This section determines the pressure that brings the mean nearest-neighbour distance of LiNb2AlO6 (Pmm2) to 1.842 Å, to within 0.001 Å, using r2SCAN as implemented in VASP 6.6.1. Calculations are available only at the settings 0, 2, 4, 6 and 8 GPa.

A first calculation at 4 GPa gives a value of 1.846 Å. At this stage the value was too high. It is known that pressure usually brings the atoms closer together. The search therefore turned to 8 GPa, and the result was 1.839 Å.

A straight line through the last two runs reaches the target at about 6.3 GPa. The nearest available setting is 6 GPa, which gives 1.842 Å. This is close enough to the target of 1.842 Å, and the search stops.